The aim is to identify, among 8 crystals of space group Pm, a crystal whose effective hole mass is 0.359 mₑ within 0.020 mₑ. Calculations with LDA in GPAW 26.7.0 are performed on one candidate at a time. The atomic positions and cell shapes were taken from earlier relaxations carried out with r2SCAN+rVV10.

The table below lists the minimum direct gap of every candidate, taken from earlier calculations.

| candidate | minimum direct gap (eV) |
|---|---|
| CdSn5S6 | 0.72 |
| Ge4Te2SeS | 0.29 |
| Sn4TeSeS2 | 0.77 |
| WMoO6 | 2.36 |
| Ge3SnTeSe3 | 0.57 |
| GeSnSe2 | 0.83 |
| Sn4Te2SeS | 0.30 |
| Sn4Se3S | 0.86 |

Among crystals of space group Pm, previous calculations indicate that a larger minimum direct gap generally accompanies a larger effective hole mass. The search is directed accordingly.

The first calculation concerns Sn4Te2SeS and yields an effective hole mass of 0.198 mₑ.

Since the value falls short of the target, the search turns to a crystal with a larger minimum direct gap, namely Ge3SnTeSe3 (0.57 eV). The result is 0.361 mₑ.

The value lies within the tolerance of the target, and the crystal sought has been identified after two runs.